### Screening crystals that contain hafnium by minimum direct gap

This search looks for a crystal among 11 crystals that contain hafnium whose minimum direct gap comes to 4.179 eV, to within 0.100 eV. Each is calculated in turn with SCAN in GPAW. Mean nearest-neighbour distance of the candidates, from earlier calculations:

```
candidate         structure  mean nearest-neighbour distance (Å)
CsKHfH6O6                R3                                 1.30
HfIrSb         half-Heusler                                 2.70
SrHfO3     cubic perovskite                                 2.22
HfNiGe         half-Heusler                                 2.50
HfNiSn         half-Heusler                                 2.61
HfC             zinc blende                                 2.17
HfNiSi         half-Heusler                                 2.48
HfInAu         half-Heusler                                 2.76
HfPbO3     cubic perovskite                                 2.23
SrHfO3                  R3m                                 2.18
HfSiC2                  R3m                                 1.97
```

Earlier results for crystals that contain hafnium show that a larger mean nearest-neighbour distance mostly comes with a smaller minimum direct gap. This guides the choice of candidate.

HfNiSn is run first and gives 1.399 eV.

Result too low. Next candidate HfSiC2, mean nearest-neighbour distance 1.97 Å, smaller than before. Result 1.582 eV.

This lies below the target. A crystal with a smaller mean nearest-neighbour distance is tried next: CsKHfH6O6, at 1.30 Å. The result is 5.605 eV.

Search closed without a match. From the results so far and the selection rule, the wanted crystal should have a mean nearest-neighbour distance between 1.30 Å and 1.97 Å, but none of the untried candidates falls in that range. Closest result: 5.605 eV for CsKHfH6O6.